Screening crystals that contain fluorine for a crystal with a given band gap

Among 9 crystals that contain fluorine, we look for one with a band gap of 8.51 eV, to within 0.20 eV. Calculations use PBE in FLEUR MaX-R8.1, one candidate per run. Before these calculations, the structures were relaxed with r2SCAN.

For each candidate, the mean atomic mass is known in advance:

```
candidate          structure  mean atomic mass (u)
MgF2                fluorite                 20.77
CsTlF3                 Fm-3m                 78.86
Ca3MgF8                Pm-3m                 24.71
KF                 rock salt                 29.05
CsCdF3      cubic perovskite                 60.46
Cs3CdPb2F9             P-3m1                 73.10
BeF2                  P3_121                 15.67
MnTlF3      cubic perovskite                 63.26
BaClF                 P4/nmm                 63.93
```

Among crystals that contain fluorine, a higher mean atomic mass has mostly gone with a smaller band gap in earlier results, and this guides which candidate we try.

The calculation for MgF2, our first candidate, gives a band gap of 6.56 eV. That's too low, so next is a crystal with a lower mean atomic mass: BeF2, at 15.67 u. It gives 8.64 eV. BeF2 meets the target with 8.64 eV, after two runs.